The minimum optical phonon frequency is to be calculated, candidate by candidate, for 13 crystals of space group P3m1 that contain platinum until one matches 63.3 cm⁻¹ within 2.0 cm⁻¹. All runs use SevenNet-0 in SevenNet 0.13.0.

Earlier calculations give the mean nearest-neighbour distance of each candidate:

| candidate | mean nearest-neighbour distance (Å) |
|---|---|
| Al3CuPt | 2.496 |
| Fe2NiPt | 2.486 |
| CoPdPt | 2.614 |
| Al6NiCuPt2 | 2.481 |
| MnCo9PtRu | 2.486 |
| PdPtSbI | 2.773 |
| Co3Cu4Pt | 2.515 |
| Al2CuPt | 2.502 |
| AgPt2Ru | 2.752 |
| Co3Pt4Sn4 | 2.622 |
| NiCu2Pt | 2.547 |
| NiPtGe3 | 2.504 |
| Al3NiPtRh | 2.556 |

Guided by earlier results for crystals of space group P3m1 that contain platinum, in which the minimum optical phonon frequency is mostly lower where the mean nearest-neighbour distance is larger, the search proceeds accordingly. Starting with AgPt2Ru, we obtain a minimum optical phonon frequency of 25.6 cm⁻¹. The result falls short of the target. We turn to Al3NiPtRh, whose mean nearest-neighbour distance is smaller at 2.556 Å, and obtain 53.6 cm⁻¹. To raise the result, the search moves to a smaller mean nearest-neighbour distance with Al2CuPt (2.502 Å), which gives 61.7 cm⁻¹. After three runs, this crystal is identified as the one sought.